**Finding the pressure that gives Zr2AuBiO6 (P4/mmm) the wanted mean nearest-neighbour distance**

For Zr2AuBiO6 (P4/mmm), the task is to tune the pressure until the mean nearest-neighbour distance is 2.178 Å to within 0.001 Å. The calculations were done with LDA in SIESTA. The calculations can only be done at 0, 1.5, 3 and 6 GPa. Any answer has to come from that set.

The first setting tried is 6 GPa, which gives 2.162 Å. The current value is too low, and pressure usually brings the atoms closer together. That makes 1.5 GPa the sensible next step. It gave 2.178 Å. That's within the tolerance, so the search is done.